Among 13 crystals that contain platinum, one with a Debye temperature of 346 K, to within 9 K, is sought. Each candidate is calculated in turn with PET-OMat-S in UPET. Earlier calculations give the mean nearest-neighbour distance for every candidate, as listed below.

| candidate | structure | mean nearest-neighbour distance (Å) |
|---|---|---|
| TaInPt | half-Heusler | 2.7127 |
| VPdPt | Fmm2 | 2.6913 |
| FeNi2Pt3 | P2/m | 2.6232 |
| PtP2 | Pa-3 | 2.2649 |
| MnFe6Pt | P4/mmm | 2.4777 |
| Pt4Mo | I4/m | 2.7512 |
| Fe3Pt | Cu3Au type | 2.6432 |
| Co9Ni2Pt | P4/mmm | 2.4831 |
| MnGaPtOs | F-43m | 2.6518 |
| Pd3PtIr2Ge3 | Pm | 2.5051 |
| Ni3PtSi4 | Pm | 2.3201 |
| Co3Ni4Pt | P2/m | 2.4633 |
| InPtSn | P4/mmm | 2.8012 |

Among crystals that contain platinum, a larger mean nearest-neighbour distance has mostly gone with a lower Debye temperature in earlier results. The search uses this to pick the next candidate.

The search starts with Pt4Mo, which gives 309 K.

Since the value is below the target, VPdPt is chosen for its smaller mean nearest-neighbour distance of 2.6913 Å. Its result is 352 K.

After two runs, VPdPt gives 352 K, which meets the target of 346 K.